At which biaxial strain in the (001) plane does the mean nearest-neighbour distance of GaInP2 (P-4m2) come to 2.4783 Å, to within 0.0010 Å? This is answered here by GFN1-xTB calculations using tblite. Only the settings -1, 0, +1 and +2 % can be used for runs.

The first run, at 0 %, gives 2.4621 Å. So far the value is too low. It is known that stretching a crystal usually moves its atoms apart, and the search is therefore moved to +1 %, where 2.4701 Å results. On a straight line through the last two results the target lies near +2.0 %. This is approximated by +2 %, which gives 2.4782 Å. The target of 2.4783 Å is thus reached within the tolerance, and the search ends here.